Runs with r2SCAN in VASP are used to find the pressure at which the lattice parameter a of NaNO3 (R-3c) equals 5.0053 Å within 0.0070 Å. Calculations are available only at the following settings: 0, 2.5, 5 and 7.5 GPa.

We start at 0 GPa and obtain 5.0665 Å.

The value so far is too high. Since pressure usually shortens the lattice parameters, the next run moves to 2.5 GPa, which gives 5.0073 Å.

With this value inside the tolerance, no further runs are needed.